**Finding the pressure that gives HfSeS (C2/m) the mean nearest-neighbour distance we want**

At what pressure does the mean nearest-neighbour distance of HfSeS (C2/m) reach 2.5527 Å, to within 0.0020 Å? In this example we answer that question with PBE+D3(BJ) calculations in VASP. Runs are possible at 0, 1.5, 3, 4.5 and 6 GPa, and at no other settings in between or beyond these.

Starting at 6 GPa, we obtain 2.5453 Å. At the moment the value is too low. It helps to recall that pressure usually brings the atoms closer together. Following this, we choose 4.5 GPa, and the result is 2.5527 Å. That is close enough to the target of 2.5527 Å, and we can stop.